Which biaxial strain in the (010) plane gives BaSrSi4 (P2/m) a mean nearest-neighbour distance of 2.7042 Å? We accept any result within 0.0020 Å. To find out, we run PET-MAD-S 1.6 calculations in UPET. Keep in mind that only a few settings are available. They are -0.75, 0, +0.75 and +1.5 %.

Let us start with 0 %. The result is 2.6849 Å. The current value is too low. Here the physics helps, since stretching a crystal usually moves its atoms apart. The next setting is therefore +0.75 %. It gives 2.6955 Å.

A linear estimate from the last two runs points to about +1.37 %. We cannot use that exact value. The closest setting is +1.5 %, and it gives 2.7056 Å. This is within the tolerance. So the search stops here.